# Finding the biaxial strain in the (0001) plane that gives Ti5Sn3 (P6_3/mcm) a target density

The aim was a density of 6.7 g/cm³ for Ti5Sn3 (P6_3/mcm), to within 0.1 g/cm³, by adjusting the biaxial strain in the (0001) plane. The calculations used PBE in VASP. The available settings are limited to -2.4, -1.2, 0, +1.2 and +2.4 %, so the answer has to be taken from among these.

At 0 %, the calculation gives 6.4 g/cm³. Because stretching a crystal usually lowers its density, and the current value is too low, the appropriate next step is -2.4 %. The run there gives 6.7 g/cm³. This lies within the tolerance, so the search ends here.